We wish to know the biaxial strain in the (0001) plane at which the mean nearest-neighbour distance of TlSbPBr (R3m) comes to 2.871 Å, give or take 0.002 Å. Calculations with PBEsol, carried out in VASP, will settle the question. We are restricted to the settings -0.8, 0, +0.8 and +1.6 %, since runs are possible at these and at no others.

The opening run is made at 0 %, and it returns 2.876 Å. As the current value is too high and stretching a crystal usually moves its atoms apart, the search moves to −0.8 %. This gives 2.868 Å. The search therefore ends without a setting that satisfies the tolerance. Settings −0.8 % and 0 % are neighbours and their results bracket 2.871 Å, yet both miss it by too much. The best we can offer is −0.8 %, with 2.868 Å, and a linear estimate puts the target at about −0.50 %.